A target minimum direct gap among crystals that contain nitrogen

The question is which of 12 crystals that contain nitrogen has a minimum direct gap of 6.8 eV, within 0.2 eV. The minimum direct gap is calculated with PBE0@PBE in GPAW 26.7.0, one candidate at a time. The input structures had been relaxed with PBE. The table below gives the known mean atomic mass of every candidate.

```json
[
  {"candidate": "Mg2SiSnN4", "structure": "C2", "mean atomic mass (u)": 31.43},
  {"candidate": "SnPN3", "structure": "Amm2", "mean atomic mass (u)": 38.34},
  {"candidate": "Si3N4", "structure": "P6_3/m", "mean atomic mass (u)": 20.04},
  {"candidate": "MgSiN2", "structure": "R-3m", "mean atomic mass (u)": 20.10},
  {"candidate": "Ga3InN4", "structure": "Cm", "mean atomic mass (u)": 47.50},
  {"candidate": "GaAlN2", "structure": "P-6m2", "mean atomic mass (u)": 31.18},
  {"candidate": "Al2GaBN4", "structure": "P3m1", "mean atomic mass (u)": 23.82},
  {"candidate": "Zr2SnN4", "structure": "Imma", "mean atomic mass (u)": 51.03},
  {"candidate": "SiGeN2O", "structure": "P2_1", "mean atomic mass (u)": 28.95},
  {"candidate": "YGaN2", "structure": "Cm", "mean atomic mass (u)": 46.66},
  {"candidate": "AlGa3In4N8", "structure": "Pm", "mean atomic mass (u)": 50.47},
  {"candidate": "AlGa2N3", "structure": "Cc", "mean atomic mass (u)": 34.74}
]
```

Earlier results for crystals that contain nitrogen show a trend. Those with a higher mean atomic mass mostly have a smaller minimum direct gap. This trend guides the choice of candidates.

The search starts with SnPN3. The result is 3.5 eV.

The value is too low. The next crystal, Si3N4, has a lower mean atomic mass of 20.04 u. The result is 6.7 eV.

The result is within the tolerance of the target. This crystal is the answer, found after two runs.